The volume per atom of ZnCdSnO4 (Imma) as a function of biaxial strain in the (010) plane: work so far

The question for ZnCdSnO4 (Imma) is at which biaxial strain in the (010) plane its volume per atom reaches 12.910 Å³, within 0.030 Å³. We answer it with PET-MAD-S 1.6 calculations in UPET. The calculations can be done at -1.6, -0.8, 0, +0.8 and +1.6 % and at no other settings.

At -0.8 %, the starting point, the result is 12.640 Å³. Our current value was too low. Physics helps here: stretching a crystal usually gives it more volume. That fixes the side of the next setting, +0.8 %, and the run there gave 12.889 Å³. This lies close enough to the target value of 12.910 Å³, so no further runs are needed.